## Identifying a crystal with a prescribed net spin moment per atom among films that contain palladium

To find a crystal among 8 films that contain palladium whose net spin moment per atom equals 2.18 μB within 0.06 μB, we calculated the net spin moment per atom candidate by candidate using PBEsol in FLEUR MaX-R8.1. Earlier calculations provide the density of states near the Fermi level for each candidate, and these values are collected in the following table.

```
candidate     crystal structure                     film  DOS within 0.2 eV of the Fermi level (states/eV per atom)
Co2Pd3(111)                   –  11 Å, Co at the surface                                                        1.2
NiPd(110)                     –   8 Å, Ni at the surface                                                        1.7
FeNiPd(010)                Imm2                    8.8 Å                                                        1.1
Fe3Pd(111)           Cu3Au type                    4.2 Å                                                        1.3
CoNiPd2(110)               Pmmm                    8.5 Å                                                        1.4
Co2PdPt(001)                  –   9 Å, Pd at the surface                                                        1.3
Mn2PdPt(110)               Pmmm                    8.9 Å                                                        0.5
NiAuPd2(110)                  –   8 Å, Au at the surface                                                        1.4
```

Among films that contain palladium, earlier results indicate that a higher density of states near the Fermi level is mostly accompanied by a smaller net spin moment per atom. This relation was used to select the next candidate.

1. We began with CoNiPd2(110), for which the calculation yields 0.84 μB.
2. This is below the target, so we turned to a crystal with a lower density of states near the Fermi level, namely Mn2PdPt(110) (0.5 states/eV per atom), which gives 2.21 μB.

This candidate is accordingly the crystal in question, which brought the search to an end.